**A crystal with a chosen density among crystals of space group I4/mmm**

We search 12 crystals of space group I4/mmm for one with a density of 11.03 g/cm³ within 0.30 g/cm³, calculating the density with PBEsol in VASP for one candidate at a time.

The following table gives the mean atomic mass of each candidate, available before the search.

```
candidate      mean atomic mass (u)
TiIn2Co5N2                       60
SiGe2                            58
CrBe12                           12
Ba4BiSb2AsO12                    63
HfAgGe                          120
CeGa2Ag2                         99
Ni                               59
Rb3FeF6                          43
Ti2Ta3C5                         70
MgAg6                            96
HfPd2                           130
AlAg3                            88
```

Among crystals of space group I4/mmm, a higher mean atomic mass mostly goes with a higher density in earlier results. We use this trend to choose the next candidate.

1. For TiIn2Co5N2, the first candidate, we obtain a density of 8.66 g/cm³.
2. Since the result is too low, the next candidate has a higher mean atomic mass. For AlAg3 (88 u), we obtain 8.99 g/cm³.
3. To bring the value up, we select HfAgGe, whose mean atomic mass of 120 u is higher, and obtain 11.32 g/cm³.

This crystal is the one sought, and the search ends.